Exercise: at which biaxial strain in its plane does the maximum zone-centre phonon frequency without LO shift of Bi2Te2Se (single layer) reach 155.8 cm⁻¹, within 0.7 cm⁻¹? We answer this with calculations using PBEsol in VASP 6.6.1. Only the following settings can be computed: -2, -1, 0, +1 and +2 %.

The first setting is 0 %. The value there is 159.2 cm⁻¹. Too high. With one point we cannot tell which way to move. So we try +2 %. The result is 152.1 cm⁻¹. Fit a straight line to the last two points. The target falls at about +1.0 %. So the next run is at +1 %. It gives 155.7 cm⁻¹. This meets the target of 155.8 cm⁻¹ within the tolerance. The search took three runs.